## SnO2 (rutile): uniaxial strain along x required for a given pressure

Problem: at which uniaxial strain along x does the pressure of SnO2 (rutile) reach -4.9 GPa, within 0.2 GPa? Calculations with PBEsol in the unnamed plane-wave code answer this. The set of settings for which results can be obtained is limited to +0.6, +1.2, +1.8, +2.4 and +3 %.

The first run, at +1.8 %, gives -3.0 GPa.

With the value too high, the next setting is chosen on the side indicated by physics: stretching a crystal lowers the pressure in it. This gives +3 %, with the result -4.9 GPa. The deviation from the target -4.9 GPa is within the tolerance. The search ends here.